### Dependence of the lattice parameter a of YScGaN3 (Imm2) on the pressure and choice of a working point

Target: a lattice parameter a of 3.143 Å for YScGaN3 (Imm2), within 0.002 Å, reached by adjusting the pressure. Method: PET-MAD-S 1.6+D3(BJ), in UPET. Calculations are available only at the following settings: 0, 2.5, 5, 7.5 and 10 GPa.

A first calculation at 2.5 GPa returns 3.175 Å. Because pressure usually shortens the lattice parameters, a result that is too high tells us which side to search next. The protocol takes 5 GPa and obtains 3.163 Å. A straight line through the last two runs reaches the target at about 9.2 GPa. The nearest available setting is 10 GPa, which gives 3.142 Å. With this the target of 3.143 Å is met within the tolerance, and the search is complete.